We want the biaxial strain in the (001) plane that brings the Fermi velocity of ZrNbCN (P4/mmm) to 7.926 ×10⁵ m/s, allowing 0.020 ×10⁵ m/s either way. Calculations with PBEsol in Quantum ESPRESSO settle this. The settings we can compute are limited to -0.5, 0, +0.5 and +1 %.

Our first run is at 0 % and gives 7.897 ×10⁵ m/s. The result is too low, and with just one run the direction is unclear. We therefore try +1 %, which gives 7.741 ×10⁵ m/s. This went in the wrong direction, so we switch to -0.5 % on the other side, which gives 7.975 ×10⁵ m/s. No available setting meets the target. The neighbouring settings -0.5 % and 0 % bracket 7.926 ×10⁵ m/s, yet both miss the tolerance. Of the two, 0 % comes closest at 7.897 ×10⁵ m/s, and linear interpolation puts the target at about -0.19 %.